Calculations with PET-MAD-S 1.6 in UPET 0.3.1 show at which share of N replaced by P the volume per atom of Ge3Sn3N8 (P-6) comes to 14.1 Å³, within 0.6 Å³. The available settings are 0, 25, 62.5, 75 and 100 %. No others can be used.

First, a run at 62.5 %. It gives 20.3 Å³. This lies above the target. To learn which way to go, a second run follows at 0 %. It yields 14.3 Å³. This meets the target of 14.1 Å³ within the tolerance. The search ends after two runs.